# A target effective hole mass among sheets that contain antimony

Here are 10 sheets that contain antimony. We want one whose effective hole mass comes to 1.6 mₑ, within 0.1 mₑ. Candidates are calculated one after another with r2SCAN+D3(BJ) in VASP. The band gap of every candidate is known from previous calculations. Here they are.

```
candidate,form,band gap (eV)
InSbS,single layer,2.162
BiSb5Te9,single layer,0.924
Bi2Sb2Te5S,single layer,0.882
BiSb3Te5Se,2 layers,0.590
Ge3Sb2O9,2 layers,3.910
Sb4Te4SeS,single layer,0.962
Sb4Te2Se3S,single layer,0.974
Bi3SbTe3Se3,2 layers,0.715
AgSbP2Se6,2 layers,1.464
SbI3,single layer,2.451
```

Among sheets that contain antimony, a larger band gap usually goes with a larger effective hole mass. The search uses this as a guide. We start with Bi3SbTe3Se3. The calculation gives 0.4 mₑ. That is too low, so the next candidate should have a larger band gap. The choice is Ge3Sb2O9, whose band gap is 3.910 eV. It gives 2.0 mₑ. That is too high, so the next candidate should have a smaller band gap. The choice is SbI3, whose band gap is 2.451 eV. It gives 1.4 mₑ. The search ends here without a match. Judging by the results so far and the rule that guided the search, the wanted crystal should have a band gap between 2.451 eV and 3.910 eV. None of the untried candidates falls in that range. The closest result came from SbI3, with 1.4 mₑ.